We look for the strain along [010] under uniaxial stress at which Li4Nb3Mn3Te2O16 (Cm) has a density of 4.602 g/cm³, within 0.004 g/cm³. The runs use PET-OMat-S in UPET. Only the following settings are available for calculation: -2.4, -1.2, 0, +1.2 and +2.4 %.

First run: 0 %, result 4.558 g/cm³. With the value too low, the next setting is chosen on the side indicated by physics: stretching a crystal usually lowers its density. This gives -2.4 %, with the result 4.602 g/cm³. The tolerance is met, so no further run is needed.